Using LAMMPS with Vashishta, we search for the pressure at which the mean nearest-neighbour distance of SiO2 (P3_221) equals 1.57 Å within 0.01 Å. Calculations are possible at 0, 4, 8 and 16 GPa, but not at any setting in between.

At 0 GPa, the first calculation gives 1.60 Å. The value so far is too high. Since pressure usually brings the atoms closer together, the next setting should be 8 GPa, which gives 1.55 Å.

From a straight line through the two most recent points, the target lies near 4.8 GPa. At 4 GPa, the nearest available setting, the result is 1.57 Å. As this falls within the tolerance, we stop the search, having made three runs in total.